Goal: a maximum atomic spin moment of 0.702 μB, within 0.100 μB, among 12 crystals that contain copper. Method PBE, program FLEUR, one crystal per run.

Candidates with their density of states near the Fermi level, as calculated before:

| candidate | DOS within 0.2 eV of the Fermi level (states/eV per atom) |
|---|---|
| CuRh (Pmma) | 1.25 |
| CoCu5Ag2 (P3m1) | 0.49 |
| Mn2FeCuSb2 (R3m) | 0.43 |
| Mn3Cu2O5 (R-3m) | 0.41 |
| Co2Cu (I4/mcm) | 1.14 |
| Al2Co3Cu3 (R-3m) | 0.88 |
| Co7Cu (P4/mmm) | 1.11 |
| CoCuPt (I4mm) | 0.92 |
| Ni3Cu (Cmmm) | 1.28 |
| NiCu2Pt (Pmm2) | 1.01 |
| CoCu (R-3m) | 0.92 |
| Co2Cu (I4/mmm) | 0.93 |

For crystals that contain copper, earlier results give a trend: where the density of states near the Fermi level is higher, the maximum atomic spin moment is mostly smaller. The choice of candidates follows this.

1. Start with CoCu5Ag2: 1.781 μB.
2. Above target. The next candidate, Al2Co3Cu3, has a higher density of states near the Fermi level of 0.88 states/eV per atom and returns 1.733 μB.
3. Too high, so the search moves to a higher density of states near the Fermi level. Co2Cu (I4/mcm), with 1.14 states/eV per atom, gives 1.756 μB.
4. Co2Cu (I4/mcm) moved the result away from the target, against the rule of thumb. Density of states near the Fermi level does not decide alone. Search continues. As the value exceeds the target, a crystal with a higher density of states near the Fermi level is chosen next. This is Ni3Cu, at 1.28 states/eV per atom, and the result is 0.635 μB.

Accepted as the crystal looked for. Total: four runs.